On the choice of pressure that gives MgZn2Cd2S5 (R3m) a desired volume per atom

We ask what pressure brings the volume per atom of MgZn2Cd2S5 (R3m) to 22.72 Å³, allowing a deviation of 0.10 Å³. The answer is sought through calculations with PBE in the unnamed plane-wave code. Only the settings 0, 2, 4 and 6 GPa are open to calculation, which means that the value in question has to be located within this fixed set.

At 0 GPa, the starting point, the result is 23.03 Å³.

It is known that pressure lowers the volume per atom. With the current value too high, this fixes the side on which the search must continue, and the run with 2 GPa returned 22.31 Å³.

Although the results for 0 GPa and 2 GPa, which are neighbours among the available settings, bracket 22.72 Å³, neither falls within the tolerance, and the search closes without success. The closer result belongs to 0 GPa, at 23.03 Å³, and a linear interpolation places the target at roughly 0.9 GPa.